The question here is which of 10 films that contain titanium has an electron affinity of 2.60 eV, within 0.03 eV, with the electron affinity calculated for one candidate at a time at the HSE06 level in the unnamed code. Structural relaxation preceded the calculations and was performed with PBE. Previous calculations have established the band gap for each candidate, and the table that follows gathers these results.

| candidate | crystal structure | film | band gap (eV) |
|---|---|---|---|
| MgTiO3(0001) | – | 9 Å, Ti at the surface | 3.6 |
| Mg2TiGeO6(0001) | – | 9 Å, Ge at the surface | 5.1 |
| SrTiO3(100) | I4/mcm | 11.1 Å | 4.0 |
| TiZnO3(010) | Pna2_1 | 5.1 Å | 4.5 |
| Li2TiCoO4(010) | C2/m | 5.9 Å | 3.7 |
| SrZrTiPbO6(100) | I-4 | 11.4 Å | 3.9 |
| SrCaTi2O6(100) | I-42m | 10.9 Å | 4.1 |
| Mg2TiSiO6(0001) | – | 9 Å, Si at the surface | 5.1 |
| TiO2(010) | Pbca | 9.3 Å | 4.2 |
| Mg2TiSnO6(0001) | – | 9 Å, Sn at the surface | 3.6 |

The choice of candidates was guided by earlier results for films that contain titanium, in which a larger band gap is mostly accompanied by a larger electron affinity.

1. The first calculation, for SrTiO3(100), returns 3.18 eV.
2. The value lies above the target, which points to a candidate whose band gap is smaller. For MgTiO3(0001), with 3.6 eV, the result is 1.53 eV.
3. A straight line through the last two points indicates a band gap of about 3.9 eV, and SrZrTiPbO6(100), whose band gap of 3.9 eV is the nearest among the rest, returns 2.74 eV.
4. Because the last value is too high, Li2TiCoO4(010) is chosen next for its smaller band gap of 3.7 eV, yielding 2.61 eV.

The crystal thus satisfies the requirement, and the search concluded after four runs.